ZrMoCN (R3m): which pressure gives a lattice parameter a of 3.1527 Å, to within 0.0020 Å? Calculations with PET-MAD-S 1.6 in UPET should answer this. Possible settings for the runs: 0, 3, 6 and 12 GPa only.

First run at 0 GPa: 3.1756 Å.

6 GPa next, because the value is too high and pressure usually shortens the lattice parameters. Result: 3.1529 Å. This is close enough to 3.1527 Å, so the search ends here, after two runs.